Using VASP 6.6.1 with LDA, we search for the biaxial strain in the (110) plane at which the density of Pb2SeS (P4/mmm) comes to 8.074 g/cm³ within 0.040 g/cm³. Runs are only possible at the following settings: -2.4, -1.2, 0, +1.2 and +2.4 %.

A first calculation at 0 % yields 8.261 g/cm³.

It is well established that stretching a crystal usually lowers its density. With the current value too high, the sensible next choice is +1.2 %, and it yields 8.083 g/cm³.

This meets the tolerance, and the search ends here, having taken two runs in total.